The in-plane stress of Ni3S2 (R32) depends on the biaxial strain in the (0001) plane. The setting at which it reaches -4.3 GPa, within 0.9 GPa, is located here by calculations with rev-vdW-DF2 in VASP. The available settings are restricted to -3, -1.5, +1.5 and +3 %, and no intermediate values can be computed.

The initial run is made at +1.5 %. It gives 4.0 GPa. At this stage the result is too high. It is known that more stretching needs more tensile stress, and the search therefore moves to -1.5 %, where the value is -4.7 GPa. This value lies within the tolerance, so no further runs are needed. An interpolation between the runs places the exact value of -4.3 GPa at approximately -1.36 %.